**Search over biaxial strain in the (100) plane for a target volume per atom of NiPtSi2 (Pmc2_1)**

This search looks for the biaxial strain in the (100) plane at which NiPtSi2 (Pmc2_1) reaches a volume per atom of 13.477 Å³, within 0.010 Å³. I ran the calculations with PET-OMat-S in UPET 0.3.1. My runs are restricted to a fixed set of settings, namely -2.4, -1.6, -0.8 and 0 %.

At -1.6 %, the first result was 13.557 Å³.

At this point the result is too high. I know that stretching a crystal usually gives it more volume, so the next setting to try is -2.4 %. It gave 13.478 Å³.

The result lies within the tolerance of the target, so no further runs are needed.